Which of 12 crystals that contain carbon has a density of 10.2 g/cm³ within 0.3 g/cm³? Density is calculated one candidate at a time with r2SCAN in the unnamed code. Candidates and their known mean atomic mass:

| candidate | mean atomic mass (u) |
|---|---|
| Ta2CN (Imm2) | 97 |
| TaWMoC3 (P3m1) | 83 |
| YNiBC (P4/nmm) | 43 |
| Ti3WCN (Imm2) | 59 |
| TiTaC2 (P-4m2) | 63 |
| Hf6C5N (C2/m) | 95 |
| Si4PbC5 (R3m) | 38 |
| ZrSiC2 (P6_3mc) | 36 |
| Ti4Mo4C5 (Cm) | 49 |
| HfMo2C3 (P-3m1) | 68 |
| YNi2B2C (I4/mmm) | 40 |
| Nb2C (P-31m) | 66 |

For crystals that contain carbon, earlier results link a higher mean atomic mass mostly to a higher density. The choice of candidates follows this.

For Si4PbC5, the first candidate, density is 5.4 g/cm³. Since the result falls short, the next pick has a higher mean atomic mass: HfMo2C3 at 68 u, yielding 10.3 g/cm³. Close enough to 10.2 g/cm³, so this is the crystal sought.